A target minimum direct gap among crystals that contain fluorine

Among 12 crystals that contain fluorine, which reaches a minimum direct gap of 4.6 eV to within 0.2 eV? Calculations with the unnamed plane-wave code at the r2SCAN level, one crystal at a time, decide it.

The known mean atomic mass of each candidate:

\begin{tabular}{lr}
\hline
candidate & mean atomic mass (u) \\
\hline
RbBe2BO3F2 (R32) & 22.26 \\
Cs2PtBr3F3 (Fmm2) & 84.18 \\
RbAsF6 (R-3) & 34.30 \\
ZnTlF3 (cubic perovskite) & 65.35 \\
Ca4ClF7 (Pm) & 27.40 \\
KSrCO3F (P-6m2) & 29.39 \\
CaLiF3 (cubic perovskite) & 20.80 \\
Ba2CdSe2F2 (P-4m2) & 83.29 \\
RbPF6 (R-3) & 28.80 \\
Ba2SrF6 (P-3m1) & 52.92 \\
ZnPbF4 (Cmc2\_1) & 58.10 \\
CaMgBiF (P4/nmm) & 73.09 \\
\hline
\end{tabular}

Following earlier results for crystals that contain fluorine, in which a higher mean atomic mass mostly came with a smaller minimum direct gap, the choice is made accordingly. For RbBe2BO3F2, the first candidate, the result is 6.8 eV. Since the value is too high, we pick Ba2SrF6 with its higher mean atomic mass (52.92 u) and obtain 7.3 eV. With Ba2SrF6, the value went the wrong way, which shows that the mean atomic mass is not the only factor. We go on. Since the value is too high, we pick Ba2CdSe2F2 with its higher mean atomic mass (83.29 u) and obtain 2.4 eV. A linear estimate from the last two results points to a mean atomic mass near 69.65 u, so we take CaMgBiF (73.09 u), the nearest remaining, and get 1.2 eV. The result for CaMgBiF moved away from the target, against the rule of thumb, so the mean atomic mass is not all that counts. The search continues. Since the value is too low, we pick ZnPbF4 with its lower mean atomic mass (58.10 u) and obtain 5.4 eV. A straight line through the last two results puts the target at a mean atomic mass of about 60.96 u. Closest among those left is ZnTlF3 (65.35 u), which gives 4.5 eV. The target, 4.6 eV, is met within tolerance, so the search ends with this crystal after six runs.